At what pressure does the minimum direct gap of MgF2 (Pa-3) come to 11.54 eV, within 0.06 eV? Calculations with G0W0@PBEsol in VASP 6.6.1 answer this. All calculations start from crystal structures relaxed with PBEsol. The available settings are limited to 0, 5, 10 and 20 GPa.

The first run, at 20 GPa, gives 12.47 eV.

The value from the first run, made at one end of the range of settings, is too high. The remaining candidates all lie on one side of it. Taking 5 GPa next, we get 11.57 eV.

This is close enough to the target, and no further runs are needed.